## Setting the share of Zr replaced by Hf to match a wanted lattice parameter a for ZrNbN2 (P-6m2)

The question here is at which share of Zr replaced by Hf the lattice parameter a of ZrNbN2 (P-6m2) reaches 3.059 Å, within 0.001 Å. We answer it with PET-MAD-S 1.6 calculations in UPET 0.3.1. Calculations are possible at 0, 25, 50, 75 and 100 %, and at no other settings.

The first run, at 25 %, gives 3.054 Å.

This is too low. To find out which way the value moves, we make a second run at 0 % and get 3.058 Å.

This meets the target within the tolerance. The search took two runs in total.